**Exercise: the biaxial strain in the (0001) plane that gives MgCO3 (R-3c) a chosen volume per atom**

At what biaxial strain in the (0001) plane is the volume per atom of MgCO3 (R-3c) equal to 9.342 Å³, within 0.010 Å³? We answer with PBEsol runs in VASP. The search is restricted to -1, -0.5, 0, +0.5 and +1 %, since no other settings can be run.

At -1 %, the first run gives 9.175 Å³.

The value is too low. We know that stretching a crystal usually gives it more volume, so 0 % is the setting to try, and it yields 9.284 Å³.

Drawing a straight line through the last two points puts the target near +0.53 %. We run the nearest setting, +0.5 %, and get 9.340 Å³.

This is within the tolerance, and the search stops here, after three runs.